Task for CdCl2 (R-3m): tune the number of layers until the band gap hits 4.197 eV, within 0.020 eV. All runs use r2SCAN+D3(BJ) in VASP. The structures come from an earlier relaxation with PBE+D3(BJ), a different method from the one used here. The setup allows runs at 1, 2, 3 and 4 layers and at no other settings.

Starting point 3 layers. Result: 4.271 eV. The result lies above the target. To find out which way to go, we run at 1 layer and get 4.604 eV. The last step goes the wrong way. We switch to 4 layers, on the other side, and get 4.201 eV. The value is close enough to 4.197 eV, so the search closes after three runs.